Here the task was to find, among 14 crystals of the WC type, a crystal with a lattice parameter c of 2.6733 Å (tolerance 0.0700 Å). We worked through them one by one with PET-OMat-S calculations in UPET 0.3.1. What we knew going in was the mean atomic mass of each candidate, shown below.

```
candidate	mean atomic mass (u)
YTe	108.3
VN	32.5
ZrS	61.6
TaN	97.5
HfSe	128.7
LuSc	110.0
NbN	53.5
LiPd	56.7
AlPt	111.0
CuPt	129.3
IrRu	146.6
GaN	41.9
LuTe	151.3
CoPd	82.7
```

Earlier results for crystals of the WC type showed that those with a higher mean atomic mass mostly had a larger lattice parameter c. We used that to guide the choice.

We picked LiPd to start with, and it came out at 4.1722 Å.

The value was too high. Next came VN, a crystal with a lower mean atomic mass (32.5 u), and it gave 2.6485 Å.

So VN met the target, at 2.6485 Å.